We sought the pressure at which the minimum optical phonon frequency of Sn3Se2S (P-3m1) reaches 56 cm⁻¹ within 2 cm⁻¹, using PBEsol calculations in VASP 6.6.1. Calculations are available only at the following settings: 0, 1.5, 3 and 4.5 GPa.

An initial calculation at 0 GPa yields 40 cm⁻¹. A value below the target at the limiting setting restricted the search to the settings on the opposite side. Accordingly, 3 GPa was chosen for the second run, and it gave 67 cm⁻¹. From a linear estimate based on the last two runs, the target should be reached near 1.8 GPa. The run at 1.5 GPa, the nearest available setting, gives 56 cm⁻¹. This lies within the tolerance of the target value, and the search therefore stops here.